The question for NiPd (P-3m1) is at which biaxial strain in the (0001) plane its density reaches 11.000 g/cm³, within 0.020 g/cm³. We answer it with PBEsol calculations in VASP. It is worth keeping in mind that the runs are limited to a fixed set of settings, namely -3, -2, -1 and 0 %.

The search begins at 0 %, where the value is 10.767 g/cm³.

Our current result is too low. We know from physics that stretching a crystal usually lowers its density. This points to −1 % as the next setting, and the calculation gives 10.874 g/cm³.

Drawing a straight line through the last two results, we expect the target near −2.2 %. We run the closest available setting, −2 %, and obtain 10.990 g/cm³.

With this value inside the tolerance, the search is complete after three runs.

Each run mentioned above appears in the table that follows, in the sequence in which it was carried out.

| strain (%) | density (g/cm³) |
|---|---|
| 0 | 10.767 |
| −1 | 10.874 |
| −2 | 10.990 |